Finding the biaxial strain in the (0001) plane at which W4SeS7 (P3m1) reaches a target minimum direct gap

The question is at which biaxial strain in the (0001) plane the minimum direct gap of W4SeS7 (P3m1) reaches 1.576 eV, within 0.020 eV. This can be answered with calculations using GFN1-xTB in tblite. Only the following settings can be run: -1, -0.5, 0, +0.5 and +1 %.

Starting at 0 %, the calculation gives 1.494 eV. Since the result is too low and a single run cannot tell the direction, I checked -0.5 % as well. The result there is 1.577 eV. That falls within the tolerance around the target, which ends the search. Exactly 1.576 eV would lie at about -0.494 %, judging by interpolation between the runs.